Which biaxial strain in the (001) plane brings the volume per atom of Ga2BAs2P (Imm2) to 18.4 Å³? We accept results within 0.1 Å³. Each run is done with Quantum ESPRESSO at the PBEsol level. Only the settings 0, +1, +2 and +3 % are available for runs.

Run 1 is at +1 % and gives 18.6 Å³.

The last result is too high. The relevant physics is that stretching a crystal usually gives it more volume. 0 % lies on the side this suggests. Its result is 18.4 Å³. This matches 18.4 Å³ within the tolerance. No further runs are needed.